One candidate at a time, PET-MAD-S 1.6 calculations in UPET give the density of 8 crystals of space group P312 that contain fluorine, until one reaches 3.24 g/cm³ within 0.05 g/cm³.

Each candidate's mean atomic mass is available in advance and appears in the table below.

```
candidate	mean atomic mass (u)
BaNaGaF6	38.2
BaGaCuF6	42.7
SrLiAlF6	26.2
LiMgAlF6	19.1
LiZnAlF6	23.7
CaLiAlF6	20.9
BaLiGaF6	36.4
BaGaAgF6	47.7
```

In crystals of space group P312 that contain fluorine, the density is mostly higher when the mean atomic mass is higher, as earlier results show. The search uses this trend to pick candidates. The first candidate is BaLiGaF6, with a density of 4.16 g/cm³. Since the value is above the target, a crystal with a lower mean atomic mass is chosen next. This is LiMgAlF6, at 19.1 u, and it gives 3.26 g/cm³. That is within the tolerance, which ends the search with this crystal.